At what biaxial strain in the (10-10) plane does Ta2NbN3 (P-6) reach a volume per atom of 11.20 Å³, within 0.01 Å³? I worked it out with PET-OMAD-S calculations in UPET 0.3.1. Runs are only possible at -1, -0.5, 0, +0.5 and +1 %, so I'll stick to those.

First I tried 0 %. That gives 11.28 Å³.

So far the value is too high. We know that stretching a crystal usually gives it more volume, so the next setting I tried was −0.5 %. It gave 11.20 Å³.

Since this is within the tolerance, I ended the search here.